I looked for a crystal with a volume per atom of 32.1 Å³, within 0.7 Å³, among 10 crystals of space group Pmm2, working through them one at a time with r2SCAN in VASP.

For every candidate the mean atomic mass was already available, as the table below shows.

```
candidate    mean atomic mass (u)
Sc6AlInN8                   32.72
AlBSbAs                     58.62
Ba2HfTiO6                   59.70
TiWSi2O8                    34.66
CrWN2                       65.96
Al3InSb2AsP                 68.15
BaHf2SnO6                   70.90
In2SbAs                    106.58
Ga3InAs4                    77.96
ZrHfTi2Si4                  59.72
```

In earlier results for crystals of space group Pmm2, the ones with a higher mean atomic mass mostly have a larger volume per atom too, so I picked candidates with that in mind.

The search began with TiWSi2O8, at 9.3 Å³.

To bring the value up, the next candidate needed a higher mean atomic mass, so I took In2SbAs (106.58 u), which gave 31.8 Å³.

This is therefore the crystal the search was meant to find, reached after two runs.